The question is which pressure brings the volume per atom of Bi2S2O (P4/nmm) to 19.5 Å³, with a tolerance of 0.1 Å³. It is answered with HSE06+D3 calculations in VASP 6.6.1. The available settings are limited to 0, 2, 4 and 8 GPa.

A first run at 0 GPa yields 21.6 Å³. The value so far is too high. Since pressure lowers the volume per atom, the next setting is 2 GPa, which gives 21.0 Å³. A straight line through the last two runs reaches the target at about 7.0 GPa. The nearest available setting is 8 GPa, which gives 19.5 Å³. The result lies close enough to the target of 19.5 Å³, so no further run is needed.